The maximum zone-centre phonon frequency without LO shift of crystals that contain aluminium: looking for a match

The task is to find, among 15 crystals that contain aluminium, a crystal with a maximum zone-centre phonon frequency without LO shift of 265.8 cm⁻¹ give or take 6.0 cm⁻¹. We work through the candidates one by one, using PBE in CP2K. The table below gives the mean nearest-neighbour distance for each candidate, taken from earlier calculations.

| candidate | structure | mean nearest-neighbour distance (Å) |
|---|---|---|
| GaAlSb2 | P3m1 | 2.6979 |
| Al3Cu | Cu3Au type | 2.7782 |
| TiAlNi2 | Heusler | 2.5544 |
| La2AlPtPb2 | Imm2 | 2.9213 |
| Al3W | I4/mmm | 2.7125 |
| Al2Cu | I4/mmm | 2.6420 |
| AlBiSe3 | R3c | 2.6315 |
| Ti2AlCuO6 | R3 | 1.9112 |
| ZrAl | P4/mmm | 2.9971 |
| AlGaCo2 | P4/mmm | 2.4839 |
| AlGaNi2 | Heusler | 2.5191 |
| Al2Ga2Sb3P | P-4m2 | 2.6036 |
| AlNi | WC type | 2.4872 |
| Al4BiP3 | Amm2 | 2.4348 |
| Al2InAsP2 | P3m1 | 2.4226 |

When choosing among crystals that contain aluminium, it helps that a larger mean nearest-neighbour distance has mostly gone with a lower maximum zone-centre phonon frequency without LO shift in earlier results for such crystals. We let this guide the search.

We begin with TiAlNi2, which gives 314.1 cm⁻¹. The result is above the target. We therefore move to a larger mean nearest-neighbour distance and try Al2Cu (2.6420 Å), which gives 269.8 cm⁻¹. So this crystal is the one we were searching for, and we can stop here.